At what strain along [110] under uniaxial stress does the mean nearest-neighbour distance of VO2 (P4_2/mnm) reach 1.892 Å, within 0.001 Å? This is determined by calculations with PBEsol in the unnamed plane-wave code. Only the settings -2.25, -1.5, -0.75 and 0 % are available for runs.

A first run is made at 0 %. It gives 1.904 Å. The value obtained is too high. Physically, stretching a crystal usually moves its atoms apart. The search accordingly proceeds to −0.75 %, with a result of 1.903 Å. The change was in the right direction but too small. A run further on, at −1.5 %, gives 1.898 Å. Drawing a straight line through the last two results places the target at about −2.40 %. The run is made at −2.25 %, the nearest setting, and gives 1.892 Å. The target is 1.892 Å, and this result falls within the tolerance. The search ends after four runs.

A summary of the runs, in the sequence in which they were made, is given below.

| strain (%) | mean nearest-neighbour distance (Å) |
|---|---|
| 0 | 1.904 |
| −0.75 | 1.903 |
| −1.5 | 1.898 |
| −2.25 | 1.892 |